Target: a strain normal to the plane of -1.4 % for GaSe (R3m), within 0.1 %. The setting varied is biaxial strain in the (0001) plane, and each run is carried out with PBE+D3 in GPAW. Calculations can be carried out only at -2, -1, +1 and +2 %, so any answer is restricted to these settings.

The search begins with a run at -1 %. The result is 0.7 %.

At this point the result is too high. It is known that a crystal that is stretched in a plane usually gets thinner across it, so the search moves to +2 %, obtaining -1.4 %. That is within the tolerance of the target value, and no further runs are needed.